Using PBEsol in VASP, we vary the biaxial strain in the (100) plane for LiLaVAs2 (Pmmm) until its mean nearest-neighbour distance comes to 2.686 Å, within 0.001 Å. Runs are possible only at the following settings: 0, +1.2, +2.4 and +3.6 %.

Our first run is at 0 %. It yields 2.664 Å. The value so far is too low. Since stretching a crystal usually moves its atoms apart, the next run uses +2.4 %, which gives 2.678 Å. A straight line through the two latest results hits the target at about +3.8 %. The closest setting is +3.6 %, with a result of 2.686 Å. That is within the tolerance, which ends the search after three runs.